## In search of the right pressure: the band gap of Sr2TiSnO6 (P4/mmm)

For Sr2TiSnO6 (P4/mmm), I searched for the pressure that sets its band gap to 2.91 eV, within 0.01 eV, using PBEsol in VASP 6.6.1. Only the following settings could be computed: 0, 3, 6 and 9 GPa.

At 3 GPa, the result is 2.96 eV.

The value is above the target. With only one point I cannot yet tell the direction, so my second run is at 9 GPa, giving 3.07 eV.

By a straight line through the last two points, the target should lie around 0.3 GPa. At 0 GPa, the nearest setting, the result is 2.90 eV.

That result lies within the tolerance, so three runs were all it took.